Calculations with HSE06@PBE in GPAW are used to find the biaxial strain in the (001) plane that brings the band gap of MgZnS2 (Cm) to 3.65 eV, within 0.02 eV. Before these calculations, the structures were relaxed with r2SCAN. Calculations can be done at -1.2, 0, +1.2 and +2.4 % and at no other setting.

Starting at -1.2 %, the result is 3.97 eV. A value that is too high at the outermost setting leaves a single direction open. The search therefore continues with +1.2 % and obtains 3.79 eV. A linear estimate from the last two runs puts the target at about +3.1 %. The nearest available setting, +2.4 %, gives 3.64 eV. The result lies close enough to 3.65 eV, so the search stops after three runs.